### Finding the biaxial strain in the (0001) plane that gives Ta2NbMoP4 (P3m1) a chosen mean nearest-neighbour distance

At which biaxial strain in the (0001) plane does the mean nearest-neighbour distance of Ta2NbMoP4 (P3m1) reach 2.531 Å, within 0.002 Å? Calculations with r2SCAN in GPAW answer this. Calculations are available only at the following settings: 0, +1.5, +3 and +4.5 %.

The search begins at 0 %, where the result is 2.509 Å.

The value so far is too low. Since stretching a crystal usually moves its atoms apart, the next setting should lie on the side this indicates, so we try +1.5 %. It gives 2.520 Å.

A straight line through the last two runs reaches the target at about +3.0 %. The nearest available setting is +3 %, which gives 2.532 Å.

This is within the tolerance of the target, so the search ends here.